Sifting through crystals that contain boron in pursuit of a given formation energy

We look for a crystal with a formation energy of −2.4558 eV/atom, within 0.0900 eV/atom, among 12 crystals that contain boron, calculating one candidate after another with MACE-MPA-0 in MACE 0.3.16. Previous calculations supply the mean nearest-neighbour distance of all the candidates, gathered in the table below.

| candidate | structure | mean nearest-neighbour distance (Å) |
|---|---|---|
| MnMoB2 | I4_1md | 2.030 |
| LaIn2BO6 | R32 | 1.854 |
| Ta2WB6 | R-3m | 1.964 |
| Ca3BN3 | P4/mmm | 1.915 |
| Al4GaBN6 | P3m1 | 1.821 |
| GaFe2B2 | Cmmm | 2.003 |
| Al2InBSb2AsP | Pmm2 | 2.353 |
| KNa7B4O10 | P1 | 1.746 |
| YAl2BN4 | P3m1 | 1.833 |
| Ga3InB | Pm-3m | 2.430 |
| GaBP2 | P3m1 | 2.084 |
| Sr2HgB2O6 | R-3m | 1.725 |

Previous results for crystals that contain boron suggest a useful rule: where the mean nearest-neighbour distance is larger, the formation energy is mostly higher too. The search makes use of this.

First up is Ga3InB: its formation energy comes out at 0.3203 eV/atom. That is too high, so the next candidate should have a smaller mean nearest-neighbour distance: Sr2HgB2O6, with 1.725 Å. It gives −2.4034 eV/atom. This is the crystal being sought, so the search ends here.